The question is which strain along [0001] under uniaxial stress brings the band gap of Al3GaAsP3 (R3m) to 1.24 eV, within 0.01 eV. It is answered by PBEsol calculations carried out with Quantum ESPRESSO 7.5. Runs are available at 0, +1, +2 and +3 % and at no intermediate or further settings.

Starting at 0 %, the calculated value is 1.28 eV. The first run used a setting at one end of the available range, and the result was too high. Only settings on one side are therefore left, and +1 % was run next. It gave 1.24 eV. The result is within the tolerance, which ends the search. In total, two runs were needed.